## Finding the biaxial strain in its plane at which ZnCdCl4 (single layer) reaches a wanted minimum direct gap

The task is to find the biaxial strain in its plane that brings the minimum direct gap of ZnCdCl4 (single layer) to 3.97 eV within 0.01 eV. I use PBE in VASP 6.6.1 for each run. I can only carry out calculations at 0, +0.5, +1 and +2 % and at no other setting.

Starting at 0 %, I get 4.02 eV. Starting from the extreme setting gave a value that is too high, so I move inward to +0.5 %. The result is 3.99 eV.

From the last two points, a straight line gives roughly +0.83 %. The closest setting I can use is +1 %, and it gives 3.97 eV. Answer: +1 %. The value there, 3.97 eV, meets the target after three runs.